Screening films with (010) faces for a chosen ionisation energy

We search 9 films with (010) faces for an ionisation energy of 5.902 eV, within 0.020 eV, calculating one candidate after another with PBEsol in VASP.

Here is the band gap of each candidate, as found in earlier calculations.

```
candidate         crystal structure    film  band gap (eV)
Cd4TeSeS2(010)                   Cm  10.7 Å            1.4
AlIn4Sb2P3(010)                  Cm   6.4 Å            0.5
MgCd2Te2Se(010)                  Cm   9.0 Å            1.8
MnSbS2Br(010)                  C2/m   7.6 Å            0.7
Ga2InP3(010)                   Imm2  11.8 Å            0.8
Cd5HgTe3Se3(010)                 Cm  13.4 Å            0.8
GaAlN2(010)                  Pmc2_1  10.9 Å            2.3
BaSn2PbS4(010)                 C2/m   6.3 Å            0.6
Ta2O5(010)                     Cmmm  19.5 Å            0.9
```

Among films with (010) faces, a larger band gap has mostly gone with a higher ionisation energy in earlier results. That guides which candidate we try.

1. The first calculation, for Ga2InP3(010), gives an ionisation energy of 5.280 eV.
2. Too low. We move to a larger band gap and take Cd4TeSeS2(010), with 1.4 eV, which gives 5.624 eV.
3. The linear estimate from the last two results is a band gap of about 1.9 eV. Of those left, MgCd2Te2Se(010) is nearest at 1.8 eV: 5.660 eV.
4. Below the target, so a larger band gap is next: GaAlN2(010) with 2.3 eV. Result: 5.888 eV.

This is the crystal we were after, found after four runs.